### Reaching a set density in Ti2N (rutile) by varying the biaxial strain in the (110) plane

Which biaxial strain in the (110) plane puts the density of Ti2N (rutile) at 4.969 g/cm³, within 0.006 g/cm³? Calculations with GFN1-xTB in tblite settle it. Runs are only available at -1.2, 0, +1.2 and +2.4 %.

At 0 % the result is 4.933 g/cm³.

The value is too low, and since stretching a crystal usually lowers its density, the next run uses -1.2 %. It gives 4.968 g/cm³.

That is close enough, so the search stops after two runs.